Calculations with PBEsol in VASP serve to find the pressure that brings the volume per atom of SnSiO4 (P2_1/c) to 9.729 Å³, to within 0.020 Å³. Calculations are available only at 0, 2.5, 5 and 7.5 GPa, so the answer must be chosen from these settings.

The search begins at 0 GPa with a value of 9.847 Å³.

It is known that pressure lowers the volume per atom. The present value is too high, so the search moves to 2.5 GPa and obtains 9.737 Å³. With this result inside the tolerance, the search stops.